An elastic constant C11 of 35.57 GPa, within 6.00 GPa, is the target of this search among 12 crystals with the Heusler structure. For each candidate, the elastic constant C11 is obtained from a separate PBEsol calculation in VASP. For each candidate, the mean nearest-neighbour distance obtained in earlier calculations is shown below.

```
candidate  mean nearest-neighbour distance (Å)
LiGa2Ru                                  2.591
AlNi2Mo                                  2.530
TiInCu2                                  2.670
MgInAg2                                  2.874
HfBe2Co                                  2.451
LiSnPb2                                  3.241
TiAlCu2                                  2.581
TiGaCu2                                  2.572
YAg2Sn                                   2.991
Mn2MoSi                                  2.478
MgInNi2                                  2.641
ZnNi2Ge                                  2.480
```

For crystals with the Heusler structure, it is known from earlier results that a larger mean nearest-neighbour distance is mostly accompanied by a lower elastic constant C11. This trend is used to select the next candidate.

The first candidate is LiGa2Ru, for which an elastic constant C11 of 152.88 GPa is obtained. This result is above the target, so a crystal with a larger mean nearest-neighbour distance is taken next: MgInAg2, whose mean nearest-neighbour distance is 2.874 Å. It gives 91.87 GPa. The last result exceeds the target. A candidate with a larger mean nearest-neighbour distance is therefore calculated: YAg2Sn (2.991 Å), which yields 92.96 GPa. The calculation of YAg2Sn does not follow the rule of thumb, as the result moved away from the target. Other factors besides the mean nearest-neighbour distance are thus involved, and the search continues. A larger mean nearest-neighbour distance is sought in the next candidate because the last result lies above the target. This leads to LiSnPb2, with 3.241 Å, which gives 33.72 GPa. This is within the tolerance around the target of 35.57 GPa, so this crystal is the one sought. The search is ended after four runs.